MgTe (zinc blende): finding the share of Mg replaced by Zn that gives a chosen density

For MgTe (zinc blende), the aim is a density of 3.7 g/cm³ within 0.1 g/cm³. The share of Mg replaced by Zn is varied, and each setting is calculated with PET-OMat-S in UPET. The calculations are restricted to the following settings: 0, 25, 50, 75 and 100 %.

Starting at 100 %, we obtain 5.4 g/cm³. Since the value from the first run is too high and that run already used the end of the range, every remaining candidate lies on one side. The next candidate, 50 %, gives 4.5 g/cm³. From a straight line through the latest two values, the target falls at roughly 6 %. Running the nearest setting, 0 %, gives 3.7 g/cm³. The result is close enough to the target of 3.7 g/cm³, and the search stops after three runs.